The question is at which pressure the lattice parameter a of Ni3Cu3Sn2 (Pm) reaches 5.22 Å, within 0.01 Å. I answered it with PET-MAD-S 1.6 calculations in UPET. We can run the calculations at 0, 3, 6 and 9 GPa and at no other setting.

The first run, at 9 GPa, gives 5.16 Å. So far the value is too low. The next setting follows from the fact that pressure usually shortens the lattice parameters, which points to 6 GPa. Its result is 5.19 Å. The straight line through the two most recent points crosses the target at about 3.0 GPa. Running at 3 GPa, the nearest option, gives 5.23 Å. With this result inside the tolerance, the search is complete after three runs.